The aim is to establish, by PBEsol calculations in VASP 6.6.1, the pressure at which the density of GeO2 (P6_222) equals 3.678 g/cm³ to within 0.030 g/cm³. Calculations can only be run at the following settings: 0, 4, 8 and 12 GPa.

At 8 GPa the result is 3.851 g/cm³.
The value so far is too high. Since pressure raises the density, the next setting is 4 GPa, on the side this indicates. It gives 3.683 g/cm³.
This is within tolerance of the target, so the search ends after two runs.